We have 12 crystals that contain germanium and want one with a mean nearest-neighbour distance of 1.8499 Å, give or take 0.0300 Å. Each candidate gets its own MACE-MPA-0 calculation in MACE. The following table gives the known mean atomic mass of each candidate.

```
candidate         mean atomic mass (u)
Co4PtGe (P-6m2)                   83.9
Nb2GeO6 (R3)                      39.4
Sc2Ge2O7 (Fd-3m)                  31.6
Co3Ge2Se2 (R-3m)                  68.6
ZrHfTiGeO8 (I-4)                  43.2
MgZnSiGeO6 (R3)                   28.6
Ge11Sn5 (Pmm2)                    87.0
Ge2Sb2Se5 (Cm)                    87.1
Co3NiSiGe (Pm)                    56.0
Si6Ge3SnC4 (R3m)                  39.5
Co2NiPtGe4 (Pm)                   82.8
TiMoGe (I4/mmm)                   72.1
```

In earlier results for crystals that contain germanium, candidates whose mean atomic mass is higher mostly have a mean nearest-neighbour distance that is larger. This guides which one the search tries. The first candidate is Sc2Ge2O7, and its mean nearest-neighbour distance comes out at 1.9558 Å. Since the value lies above the target, we choose MgZnSiGeO6 for its lower mean atomic mass, 28.6 u. Its result is 1.8639 Å. With that, the search finds its crystal and ends.